We search 15 crystals that contain zinc for a longitudinal speed of sound of 4.738 km/s, within 0.090 km/s, with one PBEsol calculation in VASP 6.6.1 per candidate. Values of volume per atom for all candidates, taken from earlier calculations, are as follows.

| candidate | structure | volume per atom (Å³) |
|---|---|---|
| ZnSnP2 | I-42d | 22.3 |
| Zn4HgS5 | R3m | 20.4 |
| Zn3PbSe2S2 | Cmm2 | 23.2 |
| Ba2ZnTeO6 | Fm-3m | 13.5 |
| ZnCdHgSe3 | P3m1 | 26.5 |
| ZnPd2Bi | Heusler | 17.2 |
| CaZn2CdO4 | Amm2 | 14.8 |
| MgZn3Se4 | P-43m | 23.3 |
| Zn2AgBO4 | I-42m | 10.4 |
| ZnCdHgS3 | Imm2 | 23.0 |
| Mg2ZnCd2Te5 | R3m | 32.6 |
| ZnHg2Te3 | I-4m2 | 32.3 |
| Zn4SO3 | P-43m | 13.4 |
| ZnGa2S4 | I-4 | 20.4 |
| Zn3BeTe4 | P-43m | 26.4 |

Earlier results for crystals that contain zinc show that those with a larger volume per atom mostly have a lower longitudinal speed of sound, which guides the choice.

First, Ba2ZnTeO6 is calculated, giving 5.516 km/s. This is too high, so a crystal with a larger volume per atom follows: Zn4HgS5 (20.4 Å³), which gives 4.703 km/s. It is thus the crystal sought, identified after two runs.